### Longitudinal speed of sound across crystals of space group R-3m: finding a crystal with a set value

Problem: which of 12 crystals of space group R-3m has a longitudinal speed of sound of 5.9 km/s, within 0.2 km/s? The longitudinal speed of sound is calculated for one candidate at a time with MACE-MPA-0 in MACE. For each candidate, the mean nearest-neighbour distance from earlier calculations is listed here.

| candidate | mean nearest-neighbour distance (Å) |
|---|---|
| Sn2Se3S | 2.691 |
| Li | 3.038 |
| TlCd3 | 3.163 |
| TaVSi2 | 2.435 |
| HoScSb2 | 2.989 |
| YSc2AlN4 | 2.239 |
| Hf5SnN8 | 2.109 |
| Sc5Ga2N7 | 2.208 |
| Al2FeCo4W | 2.482 |
| Sc4VN5 | 2.187 |
| MgAl2N2 | 2.014 |
| FePd | 2.691 |

To guide the choice, we use a trend from earlier results for crystals of space group R-3m: those with a larger mean nearest-neighbour distance mostly have a lower longitudinal speed of sound. We begin with TlCd3 and obtain 1.9 km/s. As the value falls short of the target, the next candidate should have a smaller mean nearest-neighbour distance. This is Al2FeCo4W, at 2.482 Å, which gives 6.0 km/s. That result matches the target of 5.9 km/s, and the search stops after two runs.